Candidates: 10 crystals that contain tin. Wanted: a band gap of 3.0 eV, allowing 0.1 eV. Each is calculated in turn with HSE06+D3(BJ) in VASP. Geometries: taken from a prior relaxation with r2SCAN.

Each candidate's mean atomic mass, known beforehand, is listed below.

\begin{tabular}{lrr}
\hline
candidate & structure & mean atomic mass (u) \\
\hline
BeSnAs2 & I-42d & 69 \\
CsSnI3 & P4/mbm & 126 \\
MgSnO3 & R32 & 38 \\
CdSnAs2 & I-42d & 95 \\
CuSnO3 & R32 & 46 \\
SiGeSn & Cm & 73 \\
ZnSnO3 & R32 & 46 \\
CsSnCl3 & cubic perovskite & 72 \\
SrSnO3 & cubic perovskite & 51 \\
CdSnO3 & R32 & 56 \\
\hline
\end{tabular}

Earlier results for crystals that contain tin show that those with a higher mean atomic mass mostly have a smaller band gap. Used this to choose the next candidate.

Run 1: CsSnI3, with a band gap of 1.0 eV. Too low, so next a crystal with a lower mean atomic mass: SiGeSn (mean atomic mass 73 u), which gives 0.7 eV. The result for SiGeSn moved away from the target, against the rule of thumb, so mean atomic mass is not all that counts. Carrying on. Since the last result is too low, tried MgSnO3 (a lower mean atomic mass, 38 u) and got 4.0 eV. Linear estimate from the last two results: target near a mean atomic mass of 49 u. Closest remaining candidate is SrSnO3 (51 u). Result: 3.0 eV. Search finished with SrSnO3, at 3.0 eV, after four runs.